Which of 11 crystals that contain aluminium has a volume per atom of 15.50 Å³, within 0.60 Å³? We calculate the volume per atom for one candidate at a time, with PBE in VASP. One property is known from the start: the mean atomic mass. The table lists it for every candidate.

```
candidate  structure  mean atomic mass (u)
LiAl3O         P-3m1                  20.8
Al4Fe3Co      P4/mmm                  41.8
Al3B2N          Cmmm                  19.4
Ca4AlO          I422                  33.9
Al3BSb2        P-3m1                  55.9
Al4Ir         P6/mmm                  60.0
AlC             Pmma                  19.5
BeAlS3        P6/mmm                  26.4
Al2O3         P2_1/m                  20.4
HfAl2N3         P3m1                  45.7
KLu2Al3       P6/mmm                  78.3
```

Earlier results give a useful hint, at least for crystals that contain aluminium. The mean atomic masses and volumes per atom mostly move together. So a candidate with a higher mean atomic mass likely has a larger volume per atom. Ca4AlO comes first. It gives 27.49 Å³. The result is above the target. We turn to a crystal with a lower mean atomic mass: AlC, at 19.5 u. Its result is 11.53 Å³. Fitting a straight line to the last two results gives a mean atomic mass of about 23.1 u. So LiAl3O is next, at 20.8 u. Its result is 13.36 Å³. To bring the value up, we need a higher mean atomic mass. BeAlS3 has 26.4 u and gives 20.84 Å³. The search has not found the crystal it was after. Its mean atomic mass should be between 20.8 u and 26.4 u, judging by the results so far and by the rule that steered the search. None of the candidates not yet tried lies there. The nearest result was for LiAl3O, at 13.36 Å³.